Choosing the biaxial strain in the (001) plane for a set in-plane stress in Si3Ge5Sn2 (I-4m2)

The question is which biaxial strain in the (001) plane brings the in-plane stress of Si3Ge5Sn2 (I-4m2) to 2.545 GPa within 0.300 GPa. It is answered by runs with PBEsol in VASP 6.6.1. Results can be obtained at -2.4, -1.2, +1.2 and +2.4 % only.

The search begins at −1.2 %, which gives −1.485 GPa. So far the value is too low. It is known that more stretching needs more tensile stress. This points to +1.2 % as the next setting. The result is 1.362 GPa. Joined by a straight line, the last two runs reach the target at about +2.2 %. So the next run is at +2.4 %, the nearest setting available. It gives 2.584 GPa. This matches the target of 2.545 GPa within the tolerance. The search stops here.